Task: find which of 10 crystals of space group Pm has a volume per atom of 17.50 Å³, within 0.50 Å³. The volume per atom is calculated for one candidate at a time with PBEsol in GPAW.

Candidates and their known mean atomic masses:

| candidate | mean atomic mass (u) |
|---|---|
| Sc2TaVAl2As2 | 65.70 |
| Si2SnN4 | 32.99 |
| ZrCu2PbS4 | 69.22 |
| GeSnPb2Se2S2 | 103.48 |
| Ti3WSi4 | 54.97 |
| Si5Ge5C2 | 43.97 |
| Mg5Zn5AgAu | 62.77 |
| Ni2Pd2Si3Ge | 60.89 |
| Ge2TeS | 76.23 |
| VMnBi2Br2 | 113.94 |

The choice of candidates follows a trend seen earlier for crystals of space group Pm. Where the mean atomic mass is higher, the volume per atom is mostly larger as well. The search begins with GeSnPb2Se2S2, for which the result is 25.44 Å³. Since the result is above target, Mg5Zn5AgAu is chosen for its lower mean atomic mass of 62.77 u. It gives 17.64 Å³. This is the crystal that was looked for, and the search ends.